The aim is to identify which of 11 crystals of space group I-4m2 that contain nitrogen has a density of 3.069 g/cm³, within 0.200 g/cm³. The density is calculated for one candidate at a time, using r2SCAN in VASP.

Each candidate is listed below together with its mean atomic mass, which is already known.

```
candidate  mean atomic mass (u)
WMoN                         98
ScAlIn2N4                    45
TiAlN                        30
YAlGa2N4                     39
AlB2PN2                      18
YAl2In2N5                    44
GaB2PN2                      25
Ga3B2N5                      30
GaIn2N3                      57
Lu2ScInN4                    71
B7As2N5                      21
```

The selection of candidates is guided by earlier results for crystals of space group I-4m2 that contain nitrogen, in which a higher mean atomic mass mostly goes with a higher density. For GaIn2N3, the first crystal considered, the calculation gives 6.680 g/cm³. As the result is too high, a candidate with a lower mean atomic mass is taken next. For TiAlN (30 u), the calculation gives 4.161 g/cm³. A linear estimate from the two most recent results puts the target near a mean atomic mass of 18 u. The nearest remaining candidate is AlB2PN2 (18 u), which yields 3.184 g/cm³. This crystal is therefore the one sought, and the search ends after three runs.